For Si3SnC4 (P-43m), we look for the pressure at which the lattice parameter a equals 4.4649 Å to within 0.0040 Å. Each run uses PET-OMat-S in UPET 0.3.1. Runs are possible only at 0, 4, 8 and 12 GPa, so the answer is limited to these settings.

Starting from 0 GPa, the calculation returns 4.5522 Å. Setting 8 GPa is tried next and gives 4.4906 Å. The choice follows from the last result being too high, since pressure usually shortens the lattice parameters. A linear estimate from the last two runs puts the target near 11.3 GPa. We run at 12 GPa, the closest available setting, and obtain 4.4634 Å. This is within the tolerance, so the search stops here.